Searching crystals that contain zinc for a target volume per atom

For 13 crystals that contain zinc, the question is which one has a volume per atom of 23.782 Å³, give or take 0.800 Å³. The volume per atom of each candidate is calculated in turn with PET-OMat-S in UPET. Already available for all candidates is the mean atomic mass, given in this table.

| candidate | structure | mean atomic mass (u) |
|---|---|---|
| LiZnAg2 | P4/mmm | 72.0 |
| Zn4TeO3 | P-43m | 54.6 |
| ZnMo3N | Pm-3m | 73.4 |
| ZnSnAsP | R3m | 72.5 |
| MgZnTe2O8 | P2 | 39.4 |
| MgZnFeNi | Pmm2 | 51.1 |
| Zn2SnO4 | Imma | 44.8 |
| ZnSnSb2 | P-4m2 | 106.9 |
| ZnCdHgSe3 | C222_1 | 102.5 |
| ZnSnN2 | Pm | 53.0 |
| Mg3ZnCd4Te5Se3 | Pm | 91.4 |
| HfZnFe2O6 | R3 | 45.2 |
| Li2ZnAg4Pb | R-3m | 89.7 |

The choice of candidates follows a pattern seen in earlier results for crystals that contain zinc: a higher mean atomic mass mostly comes with a larger volume per atom. First in line is Li2ZnAg4Pb, with a volume per atom of 18.024 Å³. With the result too low, ZnSnSb2 follows, having a higher mean atomic mass of 106.9 u. It gives 32.781 Å³. A straight line through the last two results puts the target at a mean atomic mass of about 96.4 u. Of the remaining candidates, Mg3ZnCd4Te5Se3 comes nearest (91.4 u), and it gives 32.073 Å³. No crystal was found. The search rule, together with the values computed so far, places the wanted mean atomic mass between 89.7 u and 91.4 u. None of the candidates not yet computed lies in this window. For reference, the nearest result was that of Li2ZnAg4Pb: 18.024 Å³.